# Picking, from indium-doped crystals, a crystal with a chosen change in volume per atom

Suppose a change in volume per atom of 2.724 % is required, within 0.100 %. Which of 12 indium-doped crystals provides it? We calculate candidates one at a time, using VASP with PBEsol.

Here are the candidates together with their distance to the site's neighbours, taken from earlier calculations.

```
candidate   crystal structure                                                               defect  mean distance to neighbours (Å)
BaTi2PbO6                I4mm                                           In-doped, cell of 30 atoms                             2.10
Si5GeSn2                P-42m                                           In-doped, cell of 32 atoms                             2.57
WSiC2                    P3m1                                           In-doped, cell of 32 atoms                             2.22
SnGeSiC                   R3m                                           In-doped, cell of 28 atoms                             2.19
ZnGa2O4                spinel                                           In-doped, cell of 28 atoms                             2.08
CdSi2SnO7                  C2                                           In-doped, cell of 33 atoms                             2.03
Al2CdSO3                 R-3m                                           In-doped, cell of 28 atoms                             2.23
Si3Ge2SnN8                 C2                                           In-doped, cell of 28 atoms                             2.08
ZnAl                  WC type                                           In-doped, cell of 36 atoms                             2.88
BaAl4                  I4/mmm  In-doped, −1.5% biaxial strain in the (001) plane, cell of 25 atoms                             2.77
CdSnF6                    R-3                                           In-doped, cell of 32 atoms                             2.14
CuSe2                    Pnnm                                           In-doped, cell of 24 atoms                             2.75
```

Among indium-doped crystals, earlier results show that the change in volume per atom is mostly smaller where the distance to the site's neighbours is larger. This rule guides the search.

1. A first calculation on In-doped CdSi2SnO7 returns 3.775 %.
2. To bring the value down, In-doped Al2CdSO3 is calculated (distance to the site's neighbours 2.23 Å, larger): 0.737 %.
3. By a straight line through the two latest results, the target lies near a distance to the site's neighbours of 2.10 Å. Trying In-doped BaTi2PbO6 (2.10 Å) gives 3.470 %.
4. Drawing a straight line through the last two points suggests a distance to the site's neighbours of roughly 2.14 Å. We take In-doped CdSnF6, with 2.14 Å, and obtain 1.413 %.

Taken together, the results so far and the rule that guided the search place the wanted crystal at a distance to the site's neighbours between 2.10 Å and 2.14 Å. None of the untried candidates falls in that interval, so the search ends here without a match. The closest result was that of In-doped BaTi2PbO6, at 3.470 %.